## Biaxial strain in the (0001) plane required for a target volume per atom in Si7SnC8 (P3m1)

For Si7SnC8 (P3m1), runs with GFN1-xTB in tblite were used to locate the biaxial strain in the (0001) plane that gives a volume per atom of 11.84 Å³ ± 0.03 Å³. The search is restricted to the computed settings, namely -1.6, -0.8, 0, +0.8 and +1.6 %.

Starting at 0 %, the value obtained is 11.53 Å³.

As stretching a crystal usually gives it more volume, and the value obtained so far was too low, the search continued with +0.8 %. The result was 11.68 Å³.

A linear estimate from the last two results places the target near +1.65 %. The closest setting, +1.6 %, gives 11.83 Å³.

As the result falls within the tolerance, the search is complete.